This entry looks for the biaxial strain in the (100) plane at which Fe2PdRu (P4/mmm) has a density of 10.173 g/cm³, within 0.004 g/cm³. The runs use PBEsol in VASP. No setting other than -1.5, -0.75, 0, +0.75 and +1.5 % is open for a run.

The first run, at -1.5 %, gives 10.237 g/cm³. The last result was too high. The choice of the next setting follows from the fact that stretching a crystal usually lowers its density. That setting is -0.75 %. It yields 10.216 g/cm³. The last two points, joined by a straight line, meet the target at about +0.79 %. The closest setting on offer is +0.75 %. There the value is 10.172 g/cm³. The search ends here, after three runs. The result is within the tolerance.

All runs described above are listed below in the order they were made.

```
strain (%),density (g/cm³)
-1.5,10.237
-0.75,10.216
0.75,10.172
```